The question is which of 13 crystals of four elements has a formation energy of −0.6181 eV/atom, to within 0.1000 eV/atom. The formation energy is calculated for one candidate at a time with MACE 0.3.16 at the MACE-MPA-0 level.

The volume per atom of every candidate is already known from previous calculations. The values are as follows.

```
candidate    structure  volume per atom (Å³)
Ba2HgGeO5         Pmm2                  18.1
CoNiPt2Si2         R3m                  14.0
MnHg5Te4Se2         Cm                  34.0
La2MgSiO6          R-3                  11.3
BaTiNi2Sb2         R3m                  23.0
YZnAsO          P4/nmm                  17.4
La2MgSnO6       P4/mmm                  13.0
Cd2Pb2SeS3        P3m1                  31.4
ScMnIn2Ni4        R-3m                  14.8
Ga7SbAs3N3         R3m                  18.7
ZrTi3NbN5         I4mm                  10.5
TiSi2SnC2         Imm2                  14.9
Cs2TaNbO6        Fm-3m                  14.4
```

Which candidate to try is decided with reference to crystals of four elements, for which earlier work shows that a larger volume per atom is mostly accompanied by a higher formation energy. The first candidate is MnHg5Te4Se2, whose formation energy comes out at −0.2176 eV/atom. The next candidate, Cd2Pb2SeS3, has a smaller volume per atom, namely 31.4 Å³, since the last result was too high. Its value is −0.4983 eV/atom. This is too high, so a crystal with a smaller volume per atom is taken next: BaTiNi2Sb2, whose volume per atom is 23.0 Å³. It gives −0.6064 eV/atom. This is the crystal that was sought, and the search ends after three runs.